This brief searches 9 crystals that contain tantalum for a formation energy of −0.82 eV/atom within 0.02 eV/atom. Candidates are calculated one by one with PET-MAD-S 1.6 in UPET.

Earlier calculations supply the mean nearest-neighbour distance for the candidates, tabulated here.

\begin{tabular}{lr}
\hline
candidate & mean nearest-neighbour distance (Å) \\
\hline
Ta4SiC3 (P6\_3/mmc) & 2.26 \\
TaMo3N4 (P2/m) & 2.19 \\
Ta5VC6 (Pmmm) & 2.19 \\
TiTa2NbC4 (R3m) & 2.21 \\
TaRe2Mo (P2/m) & 2.71 \\
ZrTaGe2 (Immm) & 2.68 \\
TiTa2Nb2Ru5 (P4/mmm) & 2.70 \\
K4TaAlCl12 (R-3m) & 2.53 \\
Ta2Se8I (I422) & 2.52 \\
\hline
\end{tabular}

Earlier results suggest that, within crystals that contain tantalum, the formation energy is mostly higher where the mean nearest-neighbour distance is larger. This informs the next choice. The first candidate is Ta2Se8I, with a formation energy of −0.62 eV/atom. The last result is too high, so a crystal with a smaller mean nearest-neighbour distance comes next: Ta4SiC3, at 2.26 Å. It gives −0.69 eV/atom. Too high, so the search moves to a smaller mean nearest-neighbour distance and takes TiTa2NbC4, with 2.21 Å. The result is −0.83 eV/atom. The result is close enough to the target, and the search among crystals stops here.